Calculations with PBEsol in VASP 6.6.1 are used to find the biaxial strain in the (0001) plane at which Ta2N (P-31m) has an in-plane stress of 3.815 GPa, within 0.700 GPa. The workflow accepts -1.5, -0.75, +0.75 and +1.5 % as settings and no others.

Starting at -0.75 %, the run returns -3.469 GPa.

The result is too low, and because more stretching needs more tensile stress, the search moves to +0.75 %. This run gives 3.652 GPa. With this result inside the tolerance, the workflow finishes after two runs.